The aim is to find the biaxial strain in the (001) plane at which MgScGe2 (Amm2) has a density of 4.80 g/cm³, to within 0.01 g/cm³. The runs use PET-OMAD-S in UPET 0.3.1. Calculations can be done at -1.6, -0.8, 0, +0.8 and +1.6 % and at no other setting.

Run one is at 0 % and yields 4.74 g/cm³.

The value so far is too low. Since stretching a crystal usually lowers its density, the next setting to try is −0.8 %. It gives 4.80 g/cm³.

That is within the tolerance, so the search stops here.